The question here is which of 11 crystals of the ReO3 type has a density of 2.563 g/cm³, within 0.200 g/cm³. The density is calculated for one candidate at a time with PBEsol in GPAW. Each candidate's mean atomic mass is known in advance, as the following table shows.

```
candidate,mean atomic mass (u)
OsO3,59.6
AlF3,21.0
LuF3,58.0
ScF3,25.5
FeCl3,40.5
WS3,70.0
WO3,58.0
LaF3,49.0
FeF3,28.2
ScCl3,37.8
YF3,36.5
```

Within crystals of the ReO3 type, earlier results show that the density is mostly higher where the mean atomic mass is higher. This tendency guides the selection. A first calculation for WS3 yields 4.656 g/cm³. Next comes LaF3, chosen for its lower mean atomic mass of 49.0 u because the last result was too high, and it yields 3.264 g/cm³. A straight line through the last two results puts the target at a mean atomic mass of about 38.4 u. Of the candidates left, ScCl3 comes nearest at 37.8 u, and it gives 2.110 g/cm³. From a straight line through the last two points, a mean atomic mass of about 42.2 u should meet the target. The nearest candidate left is FeCl3, at 40.5 u, giving 2.620 g/cm³. This meets the target: FeCl3 gives 2.620 g/cm³, reached after four runs.